### The lattice parameter a of IrO2 (rutile) as a function of share of Ir replaced by W

We search for the share of Ir replaced by W that brings the lattice parameter a of IrO2 (rutile) to 4.8873 Å within 0.0200 Å, using PBEsol in the unnamed plane-wave code. Runs are available at 0, 25, 50, 75 and 100 % and at no other setting.

Our first run uses 25 % and returns 4.5337 Å.

This is too low, and one run does not show which way to go, so we try 75 % next. It gives 4.8750 Å.

The result lies within the tolerance, which ends the search after two runs.